Using PBE in Quantum ESPRESSO 7.5, we vary the strain along [010] under uniaxial stress for YZnIn (Imma) until its transverse strain comes to 0.84 %, within 0.07 %. Only the settings -3, -1.5, +1.5 and +3 % are available for runs.

Starting at +3 %, we get -0.68 %. The value so far is too low. Since a crystal that is stretched in one direction usually shrinks across it, the next run uses +1.5 %, which gives -0.34 %. A linear estimate from the last two runs puts the target near -3.7 %. We run at -3 %, the closest setting available, and get 0.81 %. That is close enough to the target of 0.84 %, and the search stops.